Among 11 crystals of space group Cc that contain nitrogen, one with a mean nearest-neighbour distance of 1.78 Å is sought. The tolerance is 0.02 Å. Calculations run one by one with UPET and PET-OMat-S. The mean atomic mass of each candidate is already known. The table lists it.

\begin{tabular}{lr}
\hline
candidate & mean atomic mass (u) \\
\hline
Ge2SiN4 & 33 \\
Ga3P2N & 48 \\
SiGeN2O & 29 \\
Ga3As2N & 62 \\
HfSi2N4 & 42 \\
Ga3Sb2N & 78 \\
Hf2SiN4 & 63 \\
ZnInSiN3 & 42 \\
AlIn2N3 & 50 \\
ZrHf3N2 & 109 \\
AlB2N3 & 15 \\
\hline
\end{tabular}

This search draws on earlier results for crystals of space group Cc that contain nitrogen. In those, the mean nearest-neighbour distance was mostly larger when the mean atomic mass was higher. The next candidate is chosen accordingly.

First, Ga3Sb2N is calculated. It gives 2.23 Å. The value is too high. The search moves to a lower mean atomic mass. For SiGeN2O, with 29 u, the result is 1.71 Å. If the last two results are joined by a straight line, the target corresponds to a mean atomic mass of roughly 36 u. Among those not yet calculated, Ge2SiN4 (33 u) is nearest, and the result is 1.79 Å. This result meets the target of 1.78 Å. The search ends with this crystal.